# Tuning the share of Ga replaced by In to reach a chosen mean nearest-neighbour distance for AlGa2Sb2As (Cm)

We wanted to find the share of Ga replaced by In at which the mean nearest-neighbour distance of AlGa2Sb2As (Cm) came to 2.61 Å, within 0.01 Å, and answered this with PBE calculations in VASP. Only 0, 25, 50, 75 and 100 % were open to calculation, so the answer had to be chosen from among these values.

We began at 75 % and obtained 2.64 Å. As the first value was too high and its trend unknown, a second run was made at 100 %, which gave 2.67 Å. Treating the last two results as lying on a straight line gave an estimate of about 50 %, so the next run was made at 50 %, yielding 2.61 Å. The result was close enough to 2.61 Å, within the tolerance, and the search stopped here.